# Biaxial strain in the (0001) plane and the band gap of ZrHf2Se3S3 (P3m1)

This section determines the biaxial strain in the (0001) plane at which the band gap of ZrHf2Se3S3 (P3m1) reaches 0.47 eV, within 0.02 eV. The question is answered by calculations with r2SCAN+D3(BJ) in GPAW. Results can be obtained at -1.5, -0.75, 0, +0.75 and +1.5 %, and at no other settings.

The first run, at -1.5 %, gives 0.28 eV. A result below the target at the outermost setting leaves only one direction open for the search. The calculation proceeds to 0 %, which gives 0.51 eV.

The target lies between the results at -1.5 % and 0 %. The next run is therefore made at -0.75 %, between these two settings, and gives 0.40 eV. The search ends without a setting that meets the tolerance. The target of 0.47 eV falls between the values obtained for -0.75 % and 0 %, two neighbouring settings, and the nearer result is that of 0 %, namely 0.51 eV. Interpolating linearly between them gives an estimate of about -0.27 %.